Which of the crystals that contain tungsten has the wanted minimum direct gap

The target is a minimum direct gap of 1.559 eV, with a tolerance of 0.040 eV, among 11 crystals that contain tungsten. Each candidate is calculated separately with HSE06 in VASP. All geometries come from an earlier relaxation with PBE+D3(BJ). The table below gives the known mean atomic mass of each candidate.

| candidate | mean atomic mass (u) |
|---|---|
| WMoSe4 (P-6m2) | 99.3 |
| W3MoTe3Se5 (Pm) | 118.8 |
| WS2 (P6_3/mmc) | 82.7 |
| W3MoS8 (Pmm2) | 75.3 |
| W2SeS3 (Cm) | 90.5 |
| W3MoSe8 (Pmm2) | 106.6 |
| WSeS (P-3m1) | 98.3 |
| W3MoTe3Se4S (Pm) | 114.9 |
| WTeS (C2/m) | 114.5 |
| W2Mo2TeSe7 (P3m1) | 103.3 |
| W2Se3S (P3m1) | 106.1 |

In earlier results for crystals that contain tungsten, the mean atomic mass and the minimum direct gap mostly move in opposite directions. A higher mean atomic mass therefore points to a smaller minimum direct gap, and that guides the choice.

For WS2, the first candidate, the result is 2.345 eV. Too high. The next candidate is W3MoSe8, whose mean atomic mass is higher at 106.6 u, and it gives 1.556 eV. That result is within the tolerance of the target, so this is the crystal the search was after.